Biaxial strain in the (001) plane required for a target volume per atom of TaNb4N5 (Cm)

The biaxial strain in the (001) plane is sought at which TaNb4N5 (Cm) has a volume per atom of 11.13 Å³ within 0.05 Å³. Each run is a PET-MAD-S 1.6 calculation in UPET 0.3.1. The accessible settings are limited to -3, -1.5, 0, +1.5 and +3 %.

First run: -3 %, with 10.43 Å³. Because stretching a crystal usually gives it more volume, a value that is too low calls for a move to 0 %. That setting gives 10.91 Å³. A straight line through the last two runs reaches the target at about +1.4 %. The nearest available setting, +1.5 %, gives 11.15 Å³. The target 11.13 Å³ is met within the tolerance, which ends the search after three runs.

The following table collects each run described, in chronological order.

```
strain (%),volume per atom (Å³)
-3,10.43
0,10.91
1.5,11.15
```